At what share of S replaced by Se does the volume per atom of SnS2 (Fd-3m) reach 27.29 Å³, within 0.20 Å³? Calculations with PBE in Quantum ESPRESSO answer this. The available settings are 0, 25, 62.5, 75 and 100 %. No others can be computed.

We start at 0 % and get 24.53 Å³. The result is too low, and the first run sat at the edge of the range. So only one direction is left. Running 25 % gives 25.41 Å³.

By a linear estimate, the target lies at about 78 %. The closest available setting is 75 %, and it gives 27.21 Å³. This meets the target, 27.29 Å³, within the tolerance. The search took three runs.